At which strain along [100] under uniaxial stress does the volume per atom of KNa2Cl3 (Immm) reach 26.261 Å³, within 0.020 Å³? This is determined by calculations with AM05 in SIESTA. Only the settings 0, +1, +2 and +3 % are available for calculation.

A first run at 0 % gives 26.184 Å³. Result so far: too low. It is known that stretching a crystal usually gives it more volume. Accordingly, +1 % was run next and gave 26.306 Å³. The results for the neighbouring settings 0 % and +1 % enclose the target of 26.261 Å³, but neither lies within the tolerance, so no suitable setting was found. The nearer of the two is +1 %, which gave 26.306 Å³. Interpolating linearly, the target is reached at about +0.6 %.